Among 13 crystals of two elements, one with a Drude plasma energy of 4.53 eV (tolerance 0.20 eV) is sought. Each candidate is calculated in turn with optB88-vdW in SIESTA. Earlier calculations give the Fermi velocity of each candidate:

\begin{tabular}{lrr}
\hline
candidate & structure & mean Fermi velocity (×10⁵ m/s) \\
\hline
AgPd & WC type & 6.412 \\
Ag2Pt & CdI2 type & 8.652 \\
TaS2 & R-3m & 4.931 \\
TaAl & P4/mmm & 5.969 \\
NbS2 & R-3m & 4.105 \\
AlRh & CsCl type & 5.352 \\
HfN & rock salt & 10.769 \\
ZrH2 & I4/mmm & 4.156 \\
Cu2Pt & CdI2 type & 8.435 \\
CaSi2 & R-3m & 4.134 \\
MgAg & CsCl type & 13.057 \\
LiZn & Fd-3m & 10.051 \\
CuAg & WC type & 11.671 \\
\hline
\end{tabular}

Guide: for crystals of two elements, earlier results show a higher Drude plasma energy mostly where the Fermi velocity is higher. HfN comes first and yields 9.20 eV. The result is too high. NbS2, with the lower Fermi velocity of 4.105 ×10⁵ m/s, follows and gives 4.20 eV. The last two results, joined by a straight line, point to a Fermi velocity near 4.545 ×10⁵ m/s. TaS2, at 4.931 ×10⁵ m/s, comes nearest and gives 4.52 eV. The result meets 4.53 eV within the tolerance, and this crystal is the one looked for.